The aim is to find the pressure that gives ScAl3O6 (P-3m1) a density of 4.018 g/cm³, within 0.010 g/cm³. This is worked out with a series of calculations using rigid-ion Morse in LAMMPS 22 Jul 2025. Runs are possible at 0, 4, 8 and 12 GPa, and at no other settings.

A first calculation at 0 GPa yields 3.864 g/cm³. The value so far is too low. Since pressure raises the density, the next setting to try is 8 GPa, which gives 3.988 g/cm³. That was a step the right way, but not a big enough one. At 12 GPa, further along, the result is 4.045 g/cm³. Neither 8 GPa nor 12 GPa works. These neighbouring settings give results on either side of the target of 4.018 g/cm³, but both fall outside the tolerance. The best we can do is 12 GPa, which gives 4.045 g/cm³, while a straight line between the two results crosses the target at about 10.1 GPa.